We ask which of 8 crystals of four elements has an effective electron mass of 0.268 mₑ, within 0.010 mₑ. We compute the effective electron mass for one candidate at a time with PBE in CP2K 2026.2. Structural relaxation preceded these calculations and used PBEsol.

For each candidate, the minimum direct gap is known from previous calculations. These values are shown below.

| candidate | minimum direct gap (eV) |
|---|---|
| YAlIn2N4 (Pm) | 1.055 |
| Lu2MgTiO6 (P4/mmm) | 2.526 |
| HfIn2GeO7 (Cm) | 2.543 |
| MgHf2ZnO6 (R3) | 4.724 |
| SiGe2PbO8 (Cmm2) | 0.702 |
| NbInGe2O6 (P4/mmm) | 1.642 |
| Sc4ZnCdO8 (F-43m) | 3.143 |
| Ba3HfSn2O9 (Cmmm) | 2.467 |

Among crystals of four elements, those with a larger minimum direct gap mostly have a larger effective electron mass, according to earlier results. The search uses this trend. We compute Ba3HfSn2O9 first and obtain 0.293 mₑ. The value lies above the target, so we move to a smaller minimum direct gap. NbInGe2O6 has 1.642 eV and gives 0.264 mₑ. The target, 0.268 mₑ, is thus met by this crystal. In total the search took two runs.